Which of 9 films that contain strontium has an ionisation energy of 9.58 eV, within 0.10 eV? We calculate the ionisation energy of one candidate at a time with HSE06@PBE in GPAW. Before these calculations, PBEsol relaxes the crystal structures.

Earlier work has calculated the band gap for all candidates. The table lists them.

| candidate | crystal structure | film | band gap (eV) |
|---|---|---|---|
| Sr2MgB2S6(100) | C2/m | 14.5 Å | 2.559 |
| SrCd2As2(10-11) | P-3m1 | 10.2 Å | 1.253 |
| SrBrF(100) | P4/nmm | 6.3 Å | 4.924 |
| SrF2(111) | fluorite | 10.0 Å | 8.446 |
| BaSrCl4(101) | P4/mmm | 8.2 Å | 6.505 |
| SrCaF4(110) | – | 8 Å, Ca at the surface | 7.652 |
| SrZnO2(001) | Pnma | 16.9 Å | 3.694 |
| Sr2ZrHfO6(100) | I4/m | 5.7 Å | 5.094 |
| Sr2CN2Cl2(010) | C2/m | 8.5 Å | 4.297 |

Among films that contain strontium, a larger band gap mostly goes with a higher ionisation energy, according to earlier results. The search uses this to pick its next candidate.

1. First up is SrZnO2(001), yielding 6.71 eV.
2. To raise the value, we try SrCaF4(110), with a band gap of 7.652 eV, which is larger. It returns 8.67 eV.
3. That is too low, so we pick a crystal with a larger band gap: SrF2(111), with 8.446 eV. It gives 9.52 eV.

This crystal fits the target, and the search finishes after three runs.